Which of the crystals of space group P3m1 that contain oxygen has the elastic constant C11 we want?

The task is to find, among 11 crystals of space group P3m1 that contain oxygen, a crystal whose elastic constant C11 is 188.19 GPa within 4.00 GPa. I run SevenNet-0 in SevenNet 0.13.0 for one candidate after another. For each candidate, the formation energy is known from earlier work, and I collect the values in the following table.

```
candidate    formation energy (eV/atom)
SrCeO3                            -3.15
La5YO9                            -3.47
LaLuY2O6                          -3.51
MgCdCu2O4                         -1.10
HfTiSO                            -1.73
LuY2ScO6                          -3.51
La2LuYO6                          -3.48
AlIn3C2O2                         -0.28
LaGdO3                            -3.46
LuScO3                            -3.55
Mg2Zn3Cd3O8                       -1.57
```

Earlier results for crystals of space group P3m1 that contain oxygen show that those with a higher formation energy mostly have a lower elastic constant C11. I use this to choose the next candidate.

For HfTiSO, the first candidate, I get an elastic constant C11 of 157.70 GPa.

The result is below the target. I therefore choose LaGdO3, with a lower formation energy of -3.46 eV/atom, and get 190.76 GPa.

This is the crystal I was after, which ends the search.